Target: a density of 7.89 g/cm³ for SnPb4TeSe4 (R3m), within 0.01 g/cm³. Parameter: biaxial strain in the (0001) plane. Method: rev-vdW-DF2 in VASP 6.6.1. Calculations are available only at the following settings: -2.25, -1.5, -0.75 and 0 %.

Run 1 at −0.75 % gives 7.78 g/cm³.

Given that the present value is too low and that stretching a crystal usually lowers its density, the appropriate next setting is −1.5 %. It gives 7.83 g/cm³.

A straight line through the last two points meets the target at about −2.40 %, so the next run is at −2.25 %, the nearest available setting. It gives 7.89 g/cm³.

The result is within the tolerance, so no further runs are needed. Total: three runs.

For reference, the runs are tabulated below in the order in which they were carried out.

| strain (%) | density (g/cm³) |
|---|---|
| −0.75 | 7.78 |
| −1.5 | 7.83 |
| −2.25 | 7.89 |